Calculations with PET-OMat-S in UPET 0.3.1 are used to find a suitable biaxial strain in the (0001) plane for Li2HCl (R-3m). The target is a mean nearest-neighbour distance of 2.365 Å. The tolerance is 0.002 Å. Runs are possible only at the following settings: 0, +1, +2 and +3 %.

A first calculation is made at 0 %. It returns 2.318 Å. The value so far is too low. Since stretching a crystal usually moves its atoms apart, the next setting is taken from the side this points to. That setting is +2 %. It gives 2.348 Å. A linear estimate from the last two runs puts the target near +3.1 %. The closest setting that can be used is +3 %. It gives 2.364 Å. This meets the tolerance. The workflow ends the search.